At which thickness of a film with (100) faces does the mean nearest-neighbour distance of IrO2 (P4_2/mnm) come to 1.9454 Å, within 0.0004 Å? This question is answered here with r2SCAN+D3(BJ) calculations in the unnamed code. Only the settings 4.5, 6.8, 9.1 and 11.4 Å were available for the runs.

I started with a run at 6.8 Å, which gives 1.9428 Å. This value is lower than the target, and to find out which way to go a second run was made at 4.5 Å, which gives 1.9302 Å. The previous step went the wrong way, and so the next run at 11.4 Å, on the other side, gives 1.9455 Å. As this falls within the allowed deviation from 1.9454 Å, the search stopped here, having taken three runs in total.